Search among crystals that contain cadmium for a target minimum direct gap

I looked among 10 crystals that contain cadmium for a minimum direct gap of 1.171 eV, within 0.070 eV. The minimum direct gap was calculated for one candidate after another, with PBEsol+D3(BJ) in GPAW 26.7.0. Before the calculations, the crystal structures had been relaxed with PBE+D3(BJ).

The mean atomic mass of each candidate is already known and is listed below.

| candidate | structure | mean atomic mass (u) |
|---|---|---|
| CaMgCd2Cl8 | P2/m | 47.7 |
| Ca2CdSnCl8 | P4mm | 49.6 |
| CdPTe3 | C2/m | 105.2 |
| CdHg3Cl8 | P-42m | 83.1 |
| Cd3HgBr3Cl5 | Cm | 79.6 |
| CdPb3O4 | P4mm | 99.8 |
| CdGeI4 | Pm | 115.4 |
| CdB2I8 | P-3m1 | 104.5 |
| CdSnO2 | P4/nmm | 65.8 |
| CdSn3O4 | P4mm | 66.6 |

I relied on a trend seen in earlier results for crystals that contain cadmium: where the mean atomic mass is higher, the minimum direct gap mostly falls.

My first calculation was for CdSnO2. The result is 1.288 eV. That is too high, so I turned next to a crystal with a higher mean atomic mass: CdSn3O4, whose mean atomic mass is 66.6 u. It gives 1.149 eV. This crystal is the one I was looking for.